Selecting from films that contain zinc by surface energy

For 12 films that contain zinc, PET-OMAD-S+D3(BJ) calculations in UPET determine the surface energy one crystal at a time until one matches 3.22 J/m² within 0.08 J/m². From earlier calculations, the mean nearest-neighbour distance of every candidate is known:

| candidate | crystal structure | film | mean nearest-neighbour distance (Å) |
|---|---|---|---|
| ZnSe(11-20) | wurtzite | 7.9 Å | 2.378 |
| Ta2ZnO6(001) | C2 | 11.7 Å | 1.864 |
| MgZnO2(11-20) | R-3m | 7.6 Å | 2.038 |
| ZnCdSeS(11-20) | R3m | 4.1 Å | 2.331 |
| Mg2ZnO3(10-10) | P-3m1 | 10.4 Å | 1.987 |
| Zn5TeSeS3(010) | Imm2 | 5.9 Å | 2.321 |
| Zn4CdS5(11-20) | R3m | 3.8 Å | 2.260 |
| ZnSnAs2(110) | I-42d | 8.3 Å | 2.466 |
| Zn3Hg2Te5(100) | I-4m2 | 8.8 Å | 2.629 |
| MgZnCd2S4(010) | Cm | 10.0 Å | 2.364 |
| MgZnHgS3(11-20) | P3m1 | 4.0 Å | 2.282 |
| Zn4CdTe2Se3(11-20) | R3m | 6.2 Å | 2.465 |

Earlier results for films that contain zinc show that those with a larger mean nearest-neighbour distance mostly have a lower surface energy. This guides the choice among the candidates. We start with Zn3Hg2Te5(100), whose surface energy comes out as 0.48 J/m². Too low, so we choose Mg2ZnO3(10-10), whose mean nearest-neighbour distance is smaller at 1.987 Å. Its result is 3.21 J/m². This crystal reaches the target of 3.22 J/m² within the tolerance, and the search stops.